This section describes a search among 9 sheets that contain iodine for a band gap of 1.40 eV (tolerance 0.08 eV). Candidates were calculated sequentially with PBE in VASP.

Earlier calculations provide the mean nearest-neighbour distance for every candidate. These values are collected in the following table.

```
candidate	mean nearest-neighbour distance (Å)
Ge2IN	2.1905
Sb2As2P3I3	2.6344
Cd2BiI	2.9343
CoI2	2.7759
Sr2CuI2O2	2.5885
HfIN	2.4502
CdSnI4	3.0808
SnPbI2Br2	3.1130
MnI2	2.9140
```

Among sheets that contain iodine, a larger mean nearest-neighbour distance has in earlier results mostly gone with a larger band gap. The selection of candidates was guided accordingly.

The first calculation, for Cd2BiI, yields a band gap of 0.00 eV. As the result falls short of the target, we turned to SnPbI2Br2, whose mean nearest-neighbour distance is larger (3.1130 Å). The calculated value is 2.04 eV. Joining the last two points by a straight line suggests a mean nearest-neighbour distance of roughly 3.0569 Å. We therefore calculated CdSnI4 (3.0808 Å), the closest of those left, obtaining 1.89 eV. After three runs, the search was stopped without a match. On the basis of the results obtained and the rule used to guide the search, the crystal sought should have a mean nearest-neighbour distance between 2.9343 Å and 3.0808 Å, but none of the untried candidates falls within this range. The closest value found was that of CdSnI4, at 1.89 eV.